Our goal is a minimum direct gap of 3.330 eV, within 0.100 eV, among 12 crystals that contain lanthanum. We run PBEsol in VASP 6.6.1 on one candidate at a time.

The table below lists the formation energy of each candidate, taken from earlier calculations.

| candidate | structure | formation energy (eV/atom) |
|---|---|---|
| LaCuSO | P4/nmm | -2.136 |
| Ba2LaSbO6 | Fm-3m | -2.732 |
| LaScInN3 | I4mm | -1.016 |
| LaScPbO4 | I4mm | -2.838 |
| LaLuV2O8 | I-4m2 | -3.103 |
| La4GaAgO8 | C2/m | -2.738 |
| LaSc3S6 | Imm2 | -1.907 |
| KLaSn2O6 | I-42m | -2.211 |
| CaLa2TiO6 | P2_1/c | -3.409 |
| LaY2ScO6 | P3m1 | -3.528 |
| LaLuAl2O6 | P2_1/c | -3.160 |
| La3LuO6 | Cm | -3.506 |

Within crystals that contain lanthanum, earlier results link the two properties. Crystals with a higher formation energy mostly have a smaller minimum direct gap, and we pick the next candidate with this in mind.

Our first candidate, La4GaAgO8, gives a minimum direct gap of 1.483 eV. The value is below the target, so we go to a lower formation energy. LaY2ScO6, with -3.528 eV/atom, gives 3.777 eV. A linear estimate from the last two results points to a formation energy of roughly -3.374 eV/atom. The closest candidate left is CaLa2TiO6, at -3.409 eV/atom, which gives 3.318 eV. This is the crystal we were looking for, so the search stops here.